Calculations with PBEsol in the unnamed code are used to locate the share of Si replaced by Ge at which SiO2 (P4_12_12) has a formation energy of -2.81 eV/atom, within 0.06 eV/atom. Calculations are available only at 0, 25, 50, 75 and 100 %.

The initial run is made at 100 % and gives -1.65 eV/atom. A value that is too high at the extreme setting of the range leaves only one direction open. The search continued with 50 % and obtained -2.24 eV/atom. A straight line through the previous two results crosses the target at about 2 %. Taking the nearest available setting, 0 %, yields -2.85 eV/atom. With this result inside the tolerance, the search is complete.